Find the pressure at which W2Te3Se (P-3m1) has a band gap of 0.40 eV, within 0.01 eV. The runs use LDA in SIESTA. All crystal structures had first been relaxed with PBE+D3(BJ). Runs are possible only at 0, 1, 2 and 4 GPa.

The first run, at 0 GPa, gives 0.47 eV.

An end setting was used first and its value is too high. Only one side is left to search, and 2 GPa comes next, with 0.40 eV. Close enough to 0.40 eV, within the tolerance. Done.